We searched for the biaxial strain in the (001) plane that gave KLaRu2O6 (Amm2) a volume per atom of 12.58 Å³, within 0.03 Å³. The calculations used rev-vdW-DF2 in CP2K 2026.2. We could run the calculations at 0, +1.5, +3 and +4.5 % and at no other settings.

A first run at 0 % came out at 12.38 Å³. Stretching a crystal usually gives it more volume. The value so far was too low, so this fixed the side to search. We ran +3 % and obtained 12.76 Å³.

Fitting a straight line to the last two points gave about +1.6 %. At +1.5 %, the nearest available setting, the value was 12.57 Å³. This was within the tolerance. The search stopped.

The runs were as follows, in order.

```
strain (%)  volume per atom (Å³)
0                          12.38
3                          12.76
1.5                        12.57
```